At which pressure does the band gap of In2B3N5 (Fmm2) reach 2.202 eV, within 0.007 eV? We answer this with SCAN calculations in VASP 6.6.1. The structures were relaxed beforehand with rev-vdW-DF2. The available settings are 0, 0.5, 1 and 1.5 GPa. No other settings can be run.

At 1.5 GPa, the first run gives 2.046 eV. The first run used an end setting and gave a value that was too low. Only settings on one side remain. The next is 1 GPa, which gives 2.119 eV. A straight line through the last two points gives about 0.43 GPa. The nearest available setting is 0.5 GPa. It yields 2.199 eV. This is within the tolerance, so the search ends.